We want the strain along [1-100] under uniaxial stress that brings the density of AlBAs2 (R3m) to 4.218 g/cm³, give or take 0.007 g/cm³. Calculations with PET-MAD-S 1.6, run in UPET, are used to find it. We can run at 0, +1.2, +2.4 and +3.6 % and at no other settings.

A first calculation at +2.4 % comes out at 4.205 g/cm³. Because stretching a crystal usually lowers its density, and the current value is too low, +1.2 % is the setting to try next. It gives 4.238 g/cm³. No setting hits the target. +1.2 % and +2.4 % are neighbours and 4.218 g/cm³ lies between their results, but neither is within the tolerance. Closest is +2.4 % at 4.205 g/cm³. A straight line between the two reaches 4.218 g/cm³ at about +1.9 %.